## Screening of crystals of three elements for a target value of maximum atomic spin moment

The aim is to identify which of 12 crystals of three elements has a maximum atomic spin moment of 2.89 μB, within 0.20 μB. The maximum atomic spin moment is calculated for one candidate at a time with PBE+U in VASP. The table below lists the volume per atom of the candidates, as determined in earlier calculations.

```
candidate,structure,volume per atom (Å³)
EuMn6Sn6,P6/mmm,18.25
EuCu5Ag,Pnma,16.20
NiCu4F7,F-43m,14.97
NaV2F7,Cmmm,12.97
SrVF6,Cmme,12.97
EuPd2Sn2,P4/nmm,23.61
Sr3MnO5,I4/mcm,15.31
K4Co3O5,P-1,16.92
ZnNiF5,P2_1/c,12.23
EuGeS3,P-1,26.53
Ca4V2O7,Cmce,13.13
K2Fe3O4,C2/c,15.44
```

Among crystals of three elements, a larger volume per atom has mostly been found together with a larger maximum atomic spin moment in earlier results, and the search is guided accordingly.

EuMn6Sn6 was calculated first and yielded 6.79 μB. To bring the value down, the search moved to a smaller volume per atom: ZnNiF5, with 12.23 Å³, gave 2.30 μB. As the last result is too low, Ca4V2O7, with a larger volume per atom (13.13 Å³), was calculated next and gave 1.84 μB. The value obtained for Ca4V2O7 runs counter to the rule of thumb, indicating that the volume per atom is not all that matters. The search is therefore continued. To bring the value up, the next pick had a larger volume per atom. It was Sr3MnO5, whose volume per atom was 15.31 Å³, and the result was 2.87 μB. This is within the tolerance of the target, so this crystal is the one sought, and the search was ended after four runs.